# Which of the crystals that contain bismuth has the required elastic constant C33

Among 11 crystals that contain bismuth, which has an elastic constant C33 of 144.87 GPa, within 4.00 GPa? We calculate the elastic constant C33 for one candidate after another with MACE-MPA-0 in MACE.

Earlier calculations give the following values of formation energy for the candidates.

```
candidate    structure  formation energy (eV/atom)
GaInBi2O6           R3                      −1.508
RbFe2Bi2        I4/mmm                       0.166
Zr2AlBiTe2       P-4m2                      −0.625
ZnInNiBi          P3m1                      −0.060
NiBi4           P4/nbm                       0.022
K5Sr2Bi3        I4/mmm                      −0.527
Al2Ga3Bi2P3        R3m                      −0.162
LiCuBi2S6           R3                      −0.188
LaAgBiSb        P4/nmm                      −0.708
Sr2TiBiO6       P4/mmm                      −2.520
Al2BiAs          P-4m2                      −0.131
```

Earlier results for crystals that contain bismuth show that those with a higher formation energy mostly have a lower elastic constant C33. This guides the choice of the next candidate.

1. A first calculation, for LaAgBiSb, yields an elastic constant C33 of 71.09 GPa.
2. The result is below target, so a lower formation energy is called for. GaInBi2O6 has −1.508 eV/atom and comes out at 147.06 GPa.

Since this agrees with the target 144.87 GPa, the crystal sought has been found.